## Finding the biaxial strain in the (10-10) plane that gives Zn2HgTe2Se (P3m1) the minimum direct gap we want

Our goal here is a minimum direct gap of 0.22 eV for Zn2HgTe2Se (P3m1), within 0.01 eV. We vary the biaxial strain in the (10-10) plane and calculate each setting with rSCAN in VASP. The geometry comes from another method: we relax each crystal structure with r2SCAN before computing anything else. The runs are limited to 0, +1.5, +3 and +4.5 %, and nothing in between.

Running first at +1.5 %, we get 0.33 eV. That is too high, and one run doesn't tell us which way to go, so we try 0 % next, which gives 0.45 eV. A straight line through the last two runs hits the target at about +2.9 %. The nearest setting we can use is +3 %, and it gives 0.22 eV. We now hit 0.22 eV within the tolerance, which finishes the search after three runs.